Calculations with PBEsol in the unnamed code are run on 14 crystals of space group I4/mmm in turn. The aim is a transverse speed of sound of 2.357 km/s. The tolerance is 0.100 km/s.

The table below gives the known mean nearest-neighbour distance of each candidate. The values are taken from earlier calculations.

```
candidate     mean nearest-neighbour distance (Å)
Na2La2Si3O10                               1.8957
WSi2                                       2.5942
ThAl8Cu4                                   2.6327
Cu2AgPt                                    2.6218
Ta8Pt                                      2.8138
HfRu2Si2                                   2.4760
Nb8Au                                      2.8104
Nb4Sn3                                     2.9078
K2Na3Cl5                                   2.8121
MnCo5Ni2                                   2.4531
LiHf2                                      3.0029
ZrCo2Si2                                   2.3497
CoCu2                                      2.4520
LiAu8                                      2.8161
```

Earlier results for crystals of space group I4/mmm show that those with a larger mean nearest-neighbour distance mostly have a lower transverse speed of sound. This guides the choice of candidates. The search starts with ThAl8Cu4. The result is 3.076 km/s. The result lies above the target. The search moves to a larger mean nearest-neighbour distance. The next candidate is LiAu8, with 2.8161 Å. It yields 1.247 km/s. The result lies below the target. The search moves to a smaller mean nearest-neighbour distance. The next candidate is Nb8Au, with 2.8104 Å. It yields 2.319 km/s. This crystal meets the tolerance. The search among candidates is complete.